Finding the biaxial strain in the (010) plane at which LuScTaNbO8 (P2) reaches a target density

The aim is to find the biaxial strain in the (010) plane at which the density of LuScTaNbO8 (P2) equals 6.872 g/cm³ to within 0.020 g/cm³. I use SevenNet-l3i5+D3(BJ) calculations carried out with SevenNet. For this question I was limited to 0, +1.5, +3 and +4.5 %.

At 0 %, the first calculation yields 7.099 g/cm³.

At this point my result was too high. It is known that stretching a crystal usually lowers its density, so the next setting I chose was +3 %, and it yielded 6.882 g/cm³. This matches the target of 6.872 g/cm³ within the tolerance, so I stopped the search after two runs.